Calculations with PBEsol in VASP, made for one candidate at a time, are used to identify which of 13 point defects in crystals that contain silicon has a substitution energy of 4.69 eV, within 0.10 eV. For each candidate, the change in volume per atom is known from earlier calculations and is given here.

| candidate | crystal structure | defect | change in volume (%) |
|---|---|---|---|
| PdPtSi | I-4m2 | Co-doped, cell of 24 atoms | −1.464 |
| KAlSiO4 | P31c | Ge-doped, cell of 42 atoms | 1.054 |
| SiO2 | P4_32_12 | Sn-doped, cell of 24 atoms | 4.274 |
| MoSi3C4 | P3m1 | P-doped, cell of 32 atoms | 3.183 |
| Pt2Si | I4/mmm | Al-doped, cell of 24 atoms | 0.267 |
| SiGeO4 | P-42_1m | Ga-doped, cell of 24 atoms | 1.034 |
| Si4GeSnN8 | Pm | Al-doped, cell of 28 atoms | 1.868 |
| Si5Ge | C2/m | As-doped, cell of 36 atoms | −0.087 |
| NaAlSi | P4/nmm | Zn-doped, +0.75% biaxial strain in the (001) plane, cell of 24 atoms | 0.387 |
| Si7Ge | R3m | Co-doped, cell of 32 atoms | −1.356 |
| Si9Ge | I-4 | Bi-doped, cell of 40 atoms | 1.356 |
| Si2GeSnO8 | Immm | Ga-doped, cell of 48 atoms | −1.243 |
| ZrCo2Si2 | I4/mmm | Sb-doped, cell of 25 atoms | 3.115 |

Previous results show a trend within point defects in crystals that contain silicon: a larger change in volume per atom mostly goes with a higher substitution energy. The search uses this to choose.

The first candidate is Co-doped PdPtSi, with a calculated substitution energy of 0.37 eV.

Since the result falls short of the target, the next candidate is Sn-doped SiO2, with a larger change in volume per atom of 4.274 %. Its result is 4.75 eV.

With this value inside the tolerance, the search is complete after two runs.